# Matching a wanted longitudinal speed of sound within crystals that contain titanium

The question is which of 9 crystals that contain titanium has a longitudinal speed of sound of 5.098 km/s. A tolerance of 0.200 km/s is allowed. Each candidate is calculated one at a time with PET-MAD-S 1.6 in UPET.

The mean atomic mass is known for all candidates. The table gives it.

| candidate | mean atomic mass (u) |
|---|---|
| TiNb5N6 (R32) | 50 |
| TiSi4C5 (R3m) | 22 |
| TiCu4Ag (F-43m) | 68 |
| TiNbSi4 (Pmma) | 42 |
| Ti2MoCN2 (P3m1) | 39 |
| Ti4VN5 (Immm) | 31 |
| HfTi5Si4 (P4/m) | 53 |
| TiV (Pmmn) | 49 |
| BaTiS4 (C2/c) | 52 |

We limit the rule to crystals that contain titanium. For these, earlier results show that a higher mean atomic mass mostly means a lower longitudinal speed of sound. The next candidate is chosen accordingly.

The search begins with Ti2MoCN2. It gives 8.224 km/s. Too high. The next candidate needs a higher mean atomic mass. We take HfTi5Si4, at 53 u. The result is 6.695 km/s. A straight line through the last two results puts the target at a mean atomic mass of about 68 u. Among those left, TiCu4Ag comes nearest, at 68 u. It gives 5.022 km/s. The result meets 5.098 km/s. So this crystal is the answer.